### Finding the share of La replaced by Y at which LaCl3 (P6_3/m) has the desired lattice parameter c

The question is at which share of La replaced by Y the lattice parameter c of LaCl3 (P6_3/m) reaches 3.6715 Å, within 0.0400 Å. I answered it with PBE calculations in VASP. Runs are restricted to the following settings: 0, 25, 50, 75 and 100 %.

A first calculation at 25 % returns 4.2784 Å. The value is above the target. With a single point the direction is unknown, so I tried 0 % next, which gives 4.3724 Å. The last change went in the wrong direction, so the next run is at 50 % on the other side. That gives 4.1591 Å. The direction was right, but the step was too small. Going further to 100 % gives 3.6541 Å. That meets the target within the tolerance, and the search ends there. The runs, interpolated, place exactly 3.6715 Å at around 98.3 %.